At what biaxial strain in the (10-10) plane does the strain normal to the plane of KNbO3 (R3m) reach 2.0 %, within 0.2 %? Calculations with PBEsol in VASP answer this question. Calculations can be run only at the settings -2, -1, +1 and +2 %.

The search starts at −1 %, where the value is 1.1 %. The value so far is too low. It is known that a crystal that is stretched in a plane usually gets thinner across it. The next setting is therefore −2 %, on the side this points to. It gives 2.0 %. This lies within the tolerance. The search ends here.